Tuning the mean nearest-neighbour distance of TiO2 (rutile) by varying the share of Ti replaced by Hf

For TiO2 (rutile), a mean nearest-neighbour distance of 1.9475 Å is wanted, with a tolerance of 0.0030 Å. The share of Ti replaced by Hf is changed from run to run, and the mean nearest-neighbour distance is calculated each time with PBEsol in the unnamed plane-wave code. For this question, the settings at which runs can be carried out are 0, 25, 50, 75 and 100 %, and no others.

At 50 %, the first run gives 1.9636 Å.

The result is too high, but with only one run it is not known which way the setting should be changed. A second run is therefore made at 0 %, and 1.9421 Å is obtained.

The results at 0 % and 50 % lie on either side of the target. The next run is therefore made at 25 %, which lies between them, and 1.9560 Å is obtained.

Settings 0 % and 25 % are neighbours, and their results enclose the target, 1.9475 Å. Neither of them is close enough, so the search ends without a match. The best result, 1.9421 Å, is given by 0 %. By linear interpolation, the target would be reached at about 10 %.